Which strain along [100] under uniaxial stress gives Al3GaO6 (Cm) an effective hole mass of 4.4 mₑ within 0.1 mₑ? Calculations with WC in SIESTA answer this. All structures were taken from an earlier relaxation with PBE. The accessible settings are limited to -1, 0, +1 and +2 %.

We start at 0 % and obtain 4.0 mₑ.

This is too low, and one run does not show which way to go. A second run at +1 % gives 4.2 mₑ.

A linear estimate from the last two points gives about +2.0 %. The closest setting available, +2 %, gives 4.4 mₑ.

With 4.4 mₑ at +2 %, the target of 4.4 mₑ is reached in three runs.